Finding the pressure that gives CS2 (rutile) a target band gap

Goal: the pressure at which CS2 (rutile) has a band gap of 2.863 eV, within 0.070 eV. Calculations with mBJ in VASP. Structures were relaxed beforehand with HSE06+D3. Choice of setting is restricted to 0, 1.5, 3 and 4.5 GPa.

First run at 0 GPa: 3.851 eV.

With the first run at an end of the range and its value too high, only one direction is left. Running 3 GPa gives 2.840 eV. This lies within tolerance. No further runs are needed.